This section determines the pressure at which MgZnO2 (R3m) has a band gap of 1.59 eV, within 0.01 eV, using LDA in CP2K. At present, runs can be set up at 0, 2, 4 and 8 GPa only.

A first run at 8 GPa results in 1.70 eV. Because the opening run already used the outermost setting and came out too high, the search could move in one direction only. The next run used 4 GPa, with the result 1.63 eV. From a linear estimate through the last two runs, the target lies at about 1.7 GPa. The closest setting, 2 GPa, gives 1.59 eV. That is close enough to 1.59 eV, so the search stops after three runs.